Setting the pressure to obtain a target minimum direct gap for CaTiO3 (cubic perovskite)

We want to know the pressure for which the minimum direct gap of CaTiO3 (cubic perovskite) comes to 2.87 eV within 0.01 eV. Calculations with r2SCAN, carried out in GPAW 26.7.0, will tell us. You are limited to the settings 0, 4, 8, 12 and 16 GPa, and no runs can be made at values in between.

Our first run is at 0 GPa, and it comes out at 2.82 eV.

Run one took an extreme setting and fell short. Settings on one side are all that is left. Trying 4 GPa gives 2.85 eV.

A linear estimate from the last two runs puts the target at roughly 6.7 GPa. The nearest setting available is 8 GPa, which gives 2.88 eV.

This lies within the tolerance of the target, so the search ends here.